Goal: among 8 crystals that contain gallium, find one whose cohesive energy is 4.82 eV/atom within 0.05 eV/atom. Method: PBEsol calculations in VASP, one candidate after another. The crystal structures were relaxed beforehand with a different method, HSE06. The table below lists the mean atomic mass of each candidate, which is already known.

| candidate | structure | mean atomic mass (u) |
|---|---|---|
| Ga2SbP | P-4m2 | 73 |
| AgGaS2 | P3m1 | 60 |
| GaAgO2 | R-3m | 52 |
| GaCuS2 | R-3m | 49 |
| GaCdAsS | R3m | 72 |
| GaCuO2 | R-3m | 41 |
| GaSb | zinc blende | 96 |
| GaP | zinc blende | 50 |

For crystals that contain gallium, earlier results give a useful rule: when the mean atomic mass is higher, the cohesive energy is mostly lower. The choice below follows this rule.

1. The first calculation is for GaCuS2 and gives 3.85 eV/atom.
2. To raise the result, we choose a lower mean atomic mass. The candidate GaCuO2 (41 u) gives 4.84 eV/atom.

The value is within the tolerance. This crystal is therefore the one sought, and the search ends after two runs.